# Finding the strain along [010] under uniaxial stress that gives AlGaSbP (Pmm2) a target density

Goal: a density of 4.28 g/cm³ (tolerance 0.01 g/cm³) for AlGaSbP (Pmm2), by adjusting the strain along [010] under uniaxial stress. Method: PBEsol in VASP. My runs are restricted to a fixed set of settings, namely -3.6, -2.4, -1.2 and 0 %.

I started at 0 % and obtained 4.26 g/cm³.

So far the result is too low. It is known that stretching a crystal usually lowers its density. On that basis I continued with -1.2 %, which gave 4.28 g/cm³.

The result lies within the tolerance of the target, so no further runs are needed.